For Hf3Se5S (R3), the effective electron mass depends on the biaxial strain in the (0001) plane. The search seeks an effective electron mass of 0.512 mₑ, within 0.004 mₑ. The calculations use VASP with r2SCAN+D3(BJ). Calculations are available only at -1, -0.5, 0, +0.5 and +1 %.

A first calculation at -1 % yields 0.471 mₑ. A result that is too low at an extreme setting leaves settings on one side only. The search therefore continued with -0.5 %. This run gave 0.490 mₑ.

A straight line through the last two runs reaches the target at about +0.08 %. The nearest available setting is 0 %. It gives 0.510 mₑ. This is close enough to the target. The search took three runs in all.

Each run described above is listed below. The rows follow the order of the runs.

```
strain (%)  electron mass (mₑ)
-1                       0.471
-0.5                     0.490
0                        0.510
```